## Tuning the strain normal to the plane of Al2CdTe4 (I-4) by biaxial strain in the (001) plane

The biaxial strain in the (001) plane that brings the strain normal to the plane of Al2CdTe4 (I-4) to -1.558 % ± 0.300 % is sought, using LDA in VASP. The available settings are limited to -3, -1.5, +1.5 and +3 %. No other values can be run.

Starting at -3 % gives 3.242 %.

A crystal that is stretched in a plane usually gets thinner across it. As the value is too high, +1.5 % is the next setting to try. It gives -1.713 %.

That meets the target within the tolerance. The search stops here after two runs.